This section concerns the strain along [11-20] under uniaxial stress needed for the uniaxial stress of SiGe2 (P3m1) to reach 2.33 GPa, within a tolerance of 0.30 GPa. I ran r2SCAN calculations in VASP 6.6.1 at successive settings. Calculations can be carried out only at the following settings: -2, -1, +1 and +2 %.

I started the search at +2 %, which gave 3.03 GPa.

Given that more stretching needs more tensile stress, and that the value so far was too high, the appropriate next setting was +1 %. At this setting I found 1.60 GPa. No available setting reached the target. The neighbouring settings +1 % and +2 % gave results on either side of 2.33 GPa, but neither fell within the tolerance. The closer of the two was +2 %, with 3.03 GPa, and a linear interpolation between them places the target at about +1.5 %.